# Band gap across crystals of 5 elements

Using LDA in GPAW 26.7.0, candidates from 14 crystals of 5 elements are calculated one after the other until one has a band gap within 0.100 eV of 3.276 eV. Relaxation of the structures was done separately, with r2SCAN, ahead of these runs. For guidance, the table gives the known mean atomic mass of every candidate.

```
candidate            mean atomic mass (u)
Al5GaSbAs3P2 (Cm)                   51.09
CdPb3Te2SeS (P1)                   137.53
LaLuTaNbO8 (P2)                     59.64
Y2Sc2AlInN6 (Cm)                    41.13
CsCdHCO3 (P-6m2)                    43.76
ZnAlInTe2S2 (C2)                    75.21
Li3AlGa2Se3S3 (Cm)                  43.36
TaNb4VC2N4 (Cm)                     56.96
ScTaNbAlO8 (Cm)                     39.48
NbW4MoSi8Ge4 (Amm2)                 79.97
AlGaInBiSb4 (Aem2)                 113.44
BaNaHfNbO6 (F-43m)                  52.77
TaNbWMoAs8 (Cm)                     96.09
Ga2In2SbAsP2 (P1)                   78.46
```

For crystals of 5 elements, past results show a higher mean atomic mass usually together with a smaller band gap. Candidates are picked accordingly.

A first calculation on CsCdHCO3 returns 0.436 eV.

With the value too low, ScTaNbAlO8 comes next for its lower mean atomic mass of 39.48 u, and it gives 3.254 eV.

That matches the target within tolerance, and the search ends with this crystal.